# Finding the thickness of a film with (110) faces that gives ZnTe (zinc blende) a chosen electron affinity

The task was to set the thickness of a film with (110) faces so that ZnTe (zinc blende) had an electron affinity of 3.43 eV, within 0.02 eV. Calculations with PBE in VASP answered it. We did not relax the structures here. That had been done earlier with PBEsol. The available settings were 4.3, 8.6, 12.9 and 17.2 Å. No others could be used.

We started at 4.3 Å. The result was 2.95 eV.

The first run had used the setting at one end of the range. Its result was too low. Only settings on one side were left. The next was 8.6 Å. It gave 3.24 eV.

The last step went the right way but not far enough. The next run was at 17.2 Å. It gave 3.44 eV.

This was within the tolerance. The search stopped.